Runs with r2SCAN in VASP 6.6.1 determine the shear strain between [0001] and [11-20] at which Nb4AlRuC2 (P-3m1) has a mean nearest-neighbour distance of 2.3045 Å, within 0.0020 Å. Only the settings 0, +2.25, +4.5 and +6.75 % are available for this search.

A first run at 0 % returns 2.3369 Å. The first result, from a setting at the end of the range, lies above the target. The remaining settings all lie on one side, and the search picks +2.25 % from them. This run returns 2.3261 Å. A straight line through the two latest results meets the target near +6.7 %. The closest available setting is +6.75 %, which gives 2.3008 Å. The target lies between the results at +2.25 % and +6.75 %, so the next run uses +4.5 %, which lies between them. It gives 2.3110 Å. The search ends without a match. The results for +4.5 % and +6.75 %, two adjacent settings, enclose 2.3045 Å but both miss the tolerance. Of the two, +6.75 % comes closest with 2.3008 Å. Interpolating linearly between them gives an estimate of about +5.9 %.